**Identifying a candidate with the required Fermi velocity among crystals that contain beryllium**

Using Quantum ESPRESSO with PBE, the Fermi velocity is calculated for candidates from 8 crystals that contain beryllium, one at a time, until one reaches 11.276 ×10⁵ m/s within 0.300 ×10⁵ m/s. The candidates and their mean nearest-neighbour distance, as obtained in earlier calculations, are tabulated below.

```
candidate  structure  mean nearest-neighbour distance (Å)
TiBeCo2      Heusler                                2.418
BeNiO2          P3m1                                1.725
BeAu2         I4/mmm                                2.526
BeAl         WC type                                2.554
BeFeNi2       P4/mmm                                2.323
TiBeB          P-6m2                                2.081
BeCo       CsCl type                                2.245
BeNiCu2       P4/mmm                                2.431
```

Among crystals that contain beryllium, a larger mean nearest-neighbour distance has mostly gone with a higher Fermi velocity in earlier results. This trend is used to choose which candidate to try.

The first candidate is BeCo, whose Fermi velocity comes out at 3.523 ×10⁵ m/s. The result lies below the target. The next choice, BeAl, has a larger mean nearest-neighbour distance of 2.554 Å and gives 11.468 ×10⁵ m/s. This meets the target of 11.276 ×10⁵ m/s to within tolerance, and the search among the crystals ends.